For GdCo4B4 (P4_2/nmc), the strain along [110] under uniaxial stress is varied until the density equals 8.252 g/cm³ within 0.008 g/cm³. All runs use MACE-MPA-0 in MACE 0.3.16. Runs can be performed at the following settings only: -1.2, 0, +1.2 and +2.4 %.

A first run at +2.4 % gives 8.144 g/cm³. The value so far is too low. Since stretching a crystal usually lowers its density, 0 % was run next. It gave 8.250 g/cm³. This is close enough to the target. The search was completed in two runs.